# Which pressure gives ZnBeS2 (P-4m2) the mean nearest-neighbour distance we want

The question here is at which pressure the mean nearest-neighbour distance of ZnBeS2 (P-4m2) reaches 2.1265 Å, within 0.0020 Å. We answer it with PBEsol+D3(BJ) calculations in VASP 6.6.1. The available settings are 0, 1.5, 3 and 6 GPa, and no others can be run.

At 1.5 GPa, the first calculation gives 2.1387 Å. So far the result is too high. The physics helps here: pressure usually brings the atoms closer together. Following that, we go to 3 GPa, which gives 2.1278 Å. That lands within the tolerance, so we are done after two runs.